The aim was a distance to the site's neighbours of 2.3719 Å for SnO2 (rutile), within 0.0050 Å, by varying the share of O replaced by P. Calculations used r2SCAN+D3(BJ)-ATM in the unnamed plane-wave code. Only 0, 3.12, 6.25 and 12.5 % are available as settings for the runs.

At 0 %, the result is 2.0604 Å. An extreme setting was tried first. It gave a value that was too low, which left settings on one side only. The second run, with 3.12 %, gave 2.3581 Å.

The target was not yet reached, so we went on to 6.25 %. It gives 2.3718 Å. The search stops here, since the result matches 2.3719 Å within the tolerance.